Bulk modulus of TiOs (CsCl type) as a function of share of Ti replaced by Zr

The aim is to set the share of Ti replaced by Zr so that TiOs (CsCl type) reaches a bulk modulus of 213.2 GPa, to within 1.0 GPa. Calculations with PET-OMAD-S in UPET 0.3.1 are used for this. Runs are only possible at 0, 33.3, 66.7 and 100 %.

We start at 0 %. The result is 233.9 GPa. The first setting was the outermost one available. Its value was too high. So the remaining choices all lie on one side. We try 66.7 % next and obtain 213.9 GPa. The result falls within the tolerance. No further runs are needed.